For AlInAs2 (P-4m2), we want a band gap of 0.223 eV (within 0.006 eV) and ask which biaxial strain in the (001) plane gives it. Calculations with LDA in Quantum ESPRESSO 7.5 were used to find out. All crystal structures come from an earlier relaxation with PBE. The calculations could be done at 0, +1, +2 and +3 % only.

The first run, at 0 %, gives 0.267 eV.
The value from the first run, at the extreme setting, was too high. With only one direction left to go, we moved on to +2 %. This run gave 0.206 eV.
The linear estimate from the last two runs is about +1.4 %. We used +1 %, the nearest available setting, which gives 0.238 eV.
We could not find a setting that hits 0.223 eV within the tolerance. It sits between the results of the neighbouring settings +1 % and +2 %. Of these, +1 % comes closest with 0.238 eV. Drawing a straight line between them suggests the target would be reached at about +1.5 %.

Here are all of the runs from this section, listed in the order they were carried out.

```
strain (%)  band gap (eV)
0                   0.267
2                   0.206
1                   0.238
```